**What thickness of a film with (110) faces gives GaN (zinc blende) the mean nearest-neighbour distance we want?**

The aim is to find the thickness of a film with (110) faces that gives GaN (zinc blende) a mean nearest-neighbour distance of 1.904 Å, within 0.002 Å. This is worked out with a series of calculations using PBE in VASP. The possible settings are 4.8, 6.4, 8 and 9.6 Å. Runs at other values are not an option.

To begin with, a run at 9.6 Å gives 1.925 Å.

The opening run sat at one end of the range of settings, and its value was too high. With only one direction left to explore, we move to 8 Å, which produces 1.922 Å.

The value is heading toward the target but falls short, so we push on to 6.4 Å, which gives 1.905 Å.

With this result inside the tolerance, the search is complete after three runs.